This search concerned the biaxial strain in the (11-20) plane needed for LaAlO3 (R-3c) to reach a static permittivity of 28.9, within 0.4. The static permittivity was calculated with PBEsol, using VASP 6.6.1. Runs could be performed only at 0, +1, +2 and +3 %.

The first value obtained, at 0 %, was 26.6. Since the first run was at the limit of the range and gave too low a value, every remaining candidate lay on one side of it. The following run used +1 % and returned 28.0. A straight line through the last two runs reached the target at about +1.6 %. The nearest available setting was +2 %, which gave 30.0. Although the target of 28.9 fell between the results for the neighbouring settings +1 % and +2 %, both missed it by more than the tolerance. The best of them was +1 %, which gave 28.0. A linear estimate put the target at about +1.4 %.